Selecting from films that contain scandium by band gap

Our target is a band gap of 1.574 eV, with a tolerance of 0.050 eV, somewhere among 10 films that contain scandium. We calculate the candidates one by one with PBE in the unnamed plane-wave code. The following table gives the mean nearest-neighbour distance for each candidate, as obtained in earlier calculations.

```
candidate         crystal structure                    film  mean nearest-neighbour distance (Å)
ScAl2InO6(010)               P2_1/c                   7.7 Å                                 1.82
ScN(001)                  rock salt                   6.8 Å                                 2.20
ScNbInC(10-10)               P6_3mc                   8.4 Å                                 2.39
La2ScFeO6(11-20)              P-6m2                   7.6 Å                                 2.02
ScAlIn2N4(11-20)                  –  7 Å, Al at the surface                                 1.96
ScInN2(11-20)                  R-3m                   8.2 Å                                 2.20
LaScTe(100)                  P4/nmm                   6.7 Å                                 3.12
Sc2Ta2GaAs(110)                F222                  11.4 Å                                 2.73
Y2Sc3AlN6(010)                 C2/m                  14.6 Å                                 2.17
YScPb(100)                   I4/mmm                   6.7 Å                                 3.14
```

In earlier results for films that contain scandium, the band gap has mostly been smaller where the mean nearest-neighbour distance is larger, so the mean nearest-neighbour distance serves as a guide for picking candidates. For the first candidate, La2ScFeO6(11-20), the calculation gives 0.261 eV. Since the value is too low, we pick ScAl2InO6(010), whose mean nearest-neighbour distance is smaller at 1.82 Å. The calculation gives 1.608 eV. This crystal therefore meets the target of 1.574 eV, and the search is complete after two runs.